At which biaxial strain in the (100) plane does the volume per atom of Ga4SbAs2P (Pm) come to 24.30 Å³, within 0.03 Å³? I used GFN1-xTB calculations in tblite to find out. I can only run the calculation at the following settings: -1.5, -1, -0.5 and 0 %.

At 0 %, the first run gives 24.81 Å³. The current value is too high. From physics, stretching a crystal usually gives it more volume. The next setting is therefore -1 %, and there the value is 24.47 Å³. A straight line through the last two runs reaches the target at about -1.50 %. The nearest setting available is -1.5 %, which gives 24.30 Å³. With this result the search is finished, after three runs in total.